For Cr2Se3 (R-3), the question was which biaxial strain in the (0001) plane would bring the mean nearest-neighbour distance to 2.4745 Å, within 0.0010 Å. Runs with PBEsol in GPAW 26.7.0 were made to settle it. Runs could be carried out only at -3, -2, -1 and 0 %, so the search was restricted to these settings.

At 0 %, the first calculation gave 2.4821 Å.
Given a value that was too high, and given that stretching a crystal usually moves its atoms apart, the search moved to −1 %. The calculation returned 2.4744 Å.
The result was close enough to 2.4745 Å, within the tolerance, and the search stopped here.